# Finding the strain along [001] under uniaxial stress that gives SbAs3 (Pm) a chosen transverse strain

The question here is at which strain along [001] under uniaxial stress the transverse strain of SbAs3 (Pm) reaches -0.099 %, within 0.009 %. I answered it with PBEsol calculations in Quantum ESPRESSO 7.5. The calculations can only be done at -1.6, -0.8, +0.8 and +1.6 %.

The first run, at +1.6 %, gives -0.139 %. So far the result is too low. Since a crystal that is stretched in one direction usually shrinks across it, the next setting should be -0.8 %. The run with -0.8 % gives 0.029 %.

Following a straight line through the last two points, the target lies near +1.03 %. The next run is therefore at +0.8 %. It gives -0.100 %. This value is close enough to -0.099 %. No further runs are needed.

The following table gives each run in the order of calculation.

| strain (%) | transverse strain (%) |
|---|---|
| 1.6 | -0.139 |
| -0.8 | 0.029 |
| 0.8 | -0.100 |